A chosen electronic permittivity sought among crystals that contain sulfur

Sought among 10 crystals that contain sulfur: an electronic permittivity of 4.59, within 0.10. Candidates are calculated one at a time with r2SCAN+D4 in the unnamed code. Earlier calculations give the minimum direct gap of each candidate:

```
candidate,structure,minimum direct gap (eV)
LiAlS2,P6_3/mmc,2.84
AlCuS2,P6_3/mmc,1.95
Ga2SiS,I-42d,1.95
ZnS,P6_3mc,2.79
AlGaCu2S4,I-4,1.77
Be2InCuS4,I-42m,2.11
AlAuS2,P6_3/mmc,2.20
Mg2InAgS4,I-42m,2.25
ZnCd2S3,Imm2,1.80
BiSI,Pnma,2.20
```

The search is guided by earlier results for crystals that contain sulfur: where the minimum direct gap is larger, the electronic permittivity is mostly lower.

AlGaCu2S4 first. Its electronic permittivity comes out as 6.66.

Above the target, so a larger minimum direct gap is tried next. AlAuS2, at 2.20 eV, gives 7.10.

The result for AlAuS2 runs against the rule of thumb, showing that more than minimum direct gap matters. The search continues. To bring the result down, ZnS was taken next, as its minimum direct gap of 2.79 eV is larger. It gave 5.41.

The value is above the target, so the next candidate has a larger minimum direct gap. This is LiAlS2 (2.84 eV), which gives 4.55.

Done after four runs: LiAlS2 reaches 4.55.